Adjusting strain along [010] under uniaxial stress to set the volume per atom of SrCuO2 (Cmcm)

Target: a volume per atom of 13.803 Å³ (tolerance 0.010 Å³) for SrCuO2 (Cmcm), adjusted through the strain along [010] under uniaxial stress. Method: MACE-MPA-0, MACE. Within this data set, the setting takes the values -2, -1, 0, +1 and +2 % only.

A first run was made at 0 %. It gives 13.857 Å³. The value obtained so far is too high, and stretching a crystal usually gives it more volume. The search therefore moved to −2 %, where the result is 13.754 Å³. The last two results, connected by a straight line, meet the target at about −1.0 %. At −1 %, the closest available setting, the result is 13.803 Å³. The deviation from the target of 13.803 Å³ is within the tolerance, and the search ends after three runs.